Setting the lattice parameter a of Al4GaAs3P2 (Imm2) by adjusting the share of As replaced by Sb

The aim of this search is to find the share of As replaced by Sb at which the lattice parameter a of Al4GaAs3P2 (Imm2) reaches 3.95 Å, within 0.01 Å. The question is answered with PBEsol calculations in VASP. It should be kept in mind that the runs are restricted to the settings 0, 16.7, 66.7, 83.3 and 100 %.

Starting at 16.7 %, the calculation returns 3.99 Å. With the value above the target and only one run available, it is not clear in which direction to proceed, so the setting is tried at 66.7 % as well. This gives 4.09 Å. Since the last step led away from the target, the setting is moved to the opposite side, to 0 %, and gives 3.95 Å. With this result the target of 3.95 Å is met within the tolerance, and the search ends.